### Finding the isotropic strain that gives ZnAu (CsCl type) a target pressure

We want the pressure of ZnAu (CsCl type) to come to −4.7 GPa, give or take 0.6 GPa, and we look for the isotropic strain that does this. Each run is a PBE calculation in the unnamed plane-wave code. The available settings are -3, -2.5, -2, -1.5, -1, -0.5, +0.5, +1, +1.5, +2.5 and +3 %, and no others can be used for a run.

The first run, at +1 %, gives −3.2 GPa. The current value is too high, and since compressing the lattice raises the pressure, we choose +2.5 % for the next run. It yields −7.0 GPa.

Drawing a straight line through the last two points, we expect the target at about +1.59 %. At +1.5 %, the nearest setting we can use, the result is −4.6 GPa. This is close enough to −4.7 GPa, so the search is complete after three runs.